I looked among 16 crystals that contain indium for a transverse speed of sound of 4.369 km/s, within 0.100 km/s. The transverse speed of sound was calculated for one candidate after another, with SevenNet-0 in SevenNet 0.13.0. The mean atomic mass of each candidate is already known and is listed below.

| candidate | structure | mean atomic mass (u) |
|---|---|---|
| LiInO | P4/mmm | 46 |
| In6Co2CuAu3 | P2/m | 122 |
| InSbOF5 | C2/m | 43 |
| ScInO3 | R3c | 42 |
| GaInSb2 | C2/m | 107 |
| TaNbIn2O8 | P2 | 53 |
| NaInS | P4/mmm | 57 |
| Y3Al2InN6 | P3m1 | 43 |
| Sc3InN4 | P4/mmm | 38 |
| In3SbO6 | R3 | 56 |
| LiHf2InO6 | R3 | 57 |
| Al5InSbAs4P | Cm | 59 |
| ScInN2 | Pmn2_1 | 47 |
| In2SiGeO7 | Cm | 40 |
| Sc3In2N5 | C2/m | 43 |
| MgIn2Cd2SiO8 | Cm | 45 |

For crystals that contain indium, earlier results indicate that a higher mean atomic mass mostly goes with a smaller value of transverse speed of sound, and I chose the candidates with this in mind.

1. My first calculation was for ScInN2. The result is 3.005 km/s.
2. Since the result is too low, the next candidate has a lower mean atomic mass. I chose Sc3InN4 (38 u), which gives 4.418 km/s.

This crystal meets the target of 4.369 km/s, and I ended the search here.